Matching a target maximum zone-centre phonon frequency without LO shift within a set of crystals that contain selenium

Sought: which of 12 crystals that contain selenium has a maximum zone-centre phonon frequency without LO shift of 273 cm⁻¹, within 9 cm⁻¹. The maximum zone-centre phonon frequency without LO shift is calculated with r2SCAN+D4 in the unnamed plane-wave code, one candidate at a time.

Known in advance for all candidates is the mean atomic mass, given in the following table.

```
candidate,mean atomic mass (u)
Cd4SeS3 (P-43m),78
Ga3InTeSe3 (P3m1),86
GaInSe2 (P6_3mc),86
AlSe (Pnnm),53
Sb2Se3 (R-3m),96
GaCuSe2 (I-42d),73
Mg3Zn2CdSe6 (P31m),66
Ga3InSe2S2 (P3m1),68
GaInSeS (P3m1),74
Hg5TeSe4 (I-4m2),145
GaSe (Pnnm),74
CsSe2O6 (Fd-3m),43
```

Earlier results for crystals that contain selenium show that those with a higher mean atomic mass mostly have a lower maximum zone-centre phonon frequency without LO shift. This was used to guide the choice.

First candidate: Sb2Se3. Result: 211 cm⁻¹. Too low. Next comes Cd4SeS3, whose mean atomic mass is lower (78 u). Result: 281 cm⁻¹. The target of 273 cm⁻¹ is met by this crystal. The search is complete after two runs.